Determination of the biaxial strain in the (100) plane that yields a prescribed mean nearest-neighbour distance in AlB5N6 (Cm)

For AlB5N6 (Cm), the biaxial strain in the (100) plane giving a mean nearest-neighbour distance of 1.5781 Å within 0.0010 Å is searched for, using GFN1-xTB as implemented in tblite. The settings considered here are restricted to -3.6, -2.4, -1.2 and 0 %.

The search is begun at −2.4 %, where 1.5699 Å is found. It is known that stretching a crystal usually moves its atoms apart. With the current value too low, the calculation was therefore repeated at 0 %, which yielded 1.5867 Å.

A straight line through the last two runs reaches the target at about −1.2 %. The nearest available setting, −1.2 %, gives 1.5784 Å. This lies within the tolerance, and the search was concluded after three runs.